A target transverse speed of sound among crystals of space group R3m

For a set of 11 crystals of space group R3m, the task is to find one with a transverse speed of sound of 1.012 km/s, within 0.070 km/s. Candidates are calculated one by one with PBEsol in the unnamed plane-wave code.

Each candidate's mean atomic mass is known in advance and is given in the following table.

| candidate | mean atomic mass (u) |
|---|---|
| Al3In2As2P3 | 55.3 |
| Tl3SbSe3 | 138.8 |
| Al5SbAsP3 | 42.5 |
| BaTiO3 | 46.6 |
| SnPb3Te2Se2 | 144.2 |
| KClO3 | 24.5 |
| B5SbAsP3 | 34.4 |
| SrZnGaPt | 104.5 |
| Ga5SbAsP3 | 63.8 |
| ZrTiPb2O6 | 64.9 |
| Zn5TeSeS3 | 63.0 |

Earlier results for crystals of space group R3m show that those with a higher mean atomic mass mostly have a lower transverse speed of sound. This was used to guide the choice of the next candidate.

For the first candidate, Al5SbAsP3, the result is 3.556 km/s. The result is above the target, so we choose a crystal with a higher mean atomic mass, namely Tl3SbSe3 (138.8 u). It gives 1.057 km/s. The search stopped here, since this crystal gives the required value within the tolerance.